We want the biaxial strain in the (001) plane at which AlGa3InSb5 (Imm2) has a strain normal to the plane of −2.4 %, give or take 0.2 %. The runs below use PBE+D4 in CP2K 2026.2. The settings available are -2.4, -1.2, +1.2 and +2.4 %. No other values can be run.

The run at +1.2 % is the starting point, and it yields −1.2 %.

At this point the result is too high. The physics helps here: a crystal that is stretched in a plane usually gets thinner across it. So +2.4 % is the sensible next step, and it returns −2.4 %.

The run at +2.4 % gives −2.4 %, which meets the target of −2.4 %. In all, that was two runs.